### Searching among crystals that contain germanium for a chosen band gap

There are 11 crystals that contain germanium to choose from, and the target is a band gap of 3.7 eV, within 0.2 eV. Each candidate gets its own PBE calculation in ABINIT.

Earlier calculations already give the mean nearest-neighbour distance of each candidate, as the table shows.

```
candidate      structure  mean nearest-neighbour distance (Å)
SiGeO4            P2_1/c                                 1.79
MgCdGe2O4             Pm                                 1.95
TiGe2O6               C2                                 1.76
SiGe5N8             R-3m                                 1.93
GeSb           rock salt                                 2.91
GeBi2Te2Se2        I-4m2                                 2.94
Ti2PdPtSiGe         Pmm2                                 2.56
SiGe               I-4m2                                 2.60
SiGe         zinc blende                                 2.42
CsGeCl3              R3m                                 2.70
Si3Ge5             P-43m                                 2.44
```

Guided by earlier results for crystals that contain germanium, the search relies on the finding that those with a larger mean nearest-neighbour distance mostly show a smaller band gap.

1. Starting with Ti2PdPtSiGe, the calculation gives 0.8 eV.
2. Below the target, then. Next in line is TiGe2O6, chosen for its smaller mean nearest-neighbour distance of 1.76 Å, and it gives 4.1 eV.
3. Joining the last two results with a straight line points to a mean nearest-neighbour distance of roughly 1.86 Å. That makes SiGe5N8, with 1.93 Å, the next choice. It returns 2.1 eV.
4. A linear estimate aims at a mean nearest-neighbour distance of about 1.79 Å, and SiGeO4, at 1.79 Å, is the nearest candidate remaining. It gives 2.8 eV.

After four runs, the search ends without a match. Judging by the results so far and the rule that steered the search, the crystal being sought should have a mean nearest-neighbour distance between 1.76 Å and 1.79 Å, yet none of the untried candidates falls in that range. The nearest result came from TiGe2O6, at 4.1 eV.